The aim is to find, among 10 crystals that contain tungsten, one with a density of states near the Fermi level of 0.51 states/eV per atom, within 0.01 states/eV per atom. Candidates are calculated one by one with PBEsol in FLEUR. The crystal structures were relaxed beforehand with r2SCAN.

The table lists the known mean atomic mass of each candidate.

```
candidate       mean atomic mass (u)
TaReW (Amm2)                   183.7
TaWSi4 (Cmmm)                   79.5
WAs2 (I4/mcm)                  111.2
TaW5 (Cmmm)                    183.4
Ti2WGe6 (C222)                  79.5
ZrW2N3 (P-3m1)                  83.5
TiNbWC3 (P3m1)                  60.1
TiNbWSi6 (P2)                   54.8
Nb2W3 (Fmmm)                   147.5
Cu4W (I4/m)                     87.6
```

In earlier results for crystals that contain tungsten, those with a higher mean atomic mass mostly have a higher density of states near the Fermi level. The choice of candidate follows this trend.

Candidate one is Ti2WGe6, at 0.32 states/eV per atom.

Too low, so the search moves to a higher mean atomic mass and takes Nb2W3 (147.5 u), which yields 0.51 states/eV per atom.

This is the crystal the search was looking for.